Finding the biaxial strain in the (001) plane that gives Al2SiO5 (Pnnm) the desired volume per atom

At which biaxial strain in the (001) plane does the volume per atom of Al2SiO5 (Pnnm) come to 10.853 Å³, within 0.020 Å³? The question was answered with MACE-MPA-0 calculations carried out in MACE. Runs are available at -2.25, -1.5, -0.75 and 0 % and at no other settings, which means the setting in question can only be one of these.

At 0 %, the first value obtained is 11.080 Å³. It is known that stretching a crystal usually gives it more volume. With the current value too high, this pointed the search toward -1.5 %, and the run there gave 10.846 Å³. The result is within the tolerance of the target, which concludes the search. Between the runs, a value of exactly 10.853 Å³ would correspond to about -1.455 %.